### Matching a required Fermi velocity within crystals that contain nickel

Among 15 crystals that contain nickel, the aim is to find one whose Fermi velocity equals 2.63 ×10⁵ m/s to within 0.10 ×10⁵ m/s. Candidates are calculated one after another with PBE in VASP.

For each candidate, the volume per atom is known from earlier calculations and is given below.

| candidate | structure | volume per atom (Å³) |
|---|---|---|
| TiCoNiCu | P4mm | 12.2 |
| MgZnFeNi | Pmm2 | 13.6 |
| InNiCuPd | F-43m | 14.7 |
| LiNiRhBi | F-43m | 15.5 |
| MnNi2Sn | Heusler | 13.9 |
| ZnNi2Re | Pmmm | 12.6 |
| CoNiSb2 | P4mm | 17.3 |
| Co2NiRh | R-3m | 12.0 |
| TaNiSi | half-Heusler | 15.2 |
| Fe2NiPt | C2/m | 12.8 |
| NiTe2 | CdI2 type | 23.2 |
| LiMnFeNi | Pmmm | 12.2 |
| MnNi2P | Heusler | 11.5 |
| AlCoNiCu | F-43m | 11.7 |
| Al3Ni | Imm2 | 14.7 |

The choice of candidates is guided by earlier results for crystals that contain nickel, in which a larger volume per atom mostly coincides with a higher Fermi velocity. The calculation for TiCoNiCu, taken first, yields 2.50 ×10⁵ m/s. Too low a value calls for a larger volume per atom, so Fe2NiPt (12.8 Å³) follows. It gives 3.11 ×10⁵ m/s. The result lies above the target. The search therefore moves to ZnNi2Re, whose volume per atom is smaller at 12.6 Å³, and obtains 2.61 ×10⁵ m/s. This crystal matches the target 2.63 ×10⁵ m/s, so the search stops here after three runs.